## Volume per atom of InP (zinc blende) tuned by share of In replaced by Ga

Calculations with PBEsol in VASP were used to find the share of In replaced by Ga that brought the volume per atom of InP (zinc blende) to 24.1 Å³, within 0.3 Å³. Only the settings 0, 25, 50, 75 and 100 % were available for runs.

A first calculation at 0 % gave 25.4 Å³. The first run had used a setting at one end of the range, and its result was too high. Only settings on one side were left, so 50 % came next. It gave 22.6 Å³.

A linear estimate placed the target at about 23 %. The run was made at 25 % instead, as the nearest possible setting, and gave 24.0 Å³. This result was close enough to the target of 24.1 Å³, within the tolerance, and the search was finished.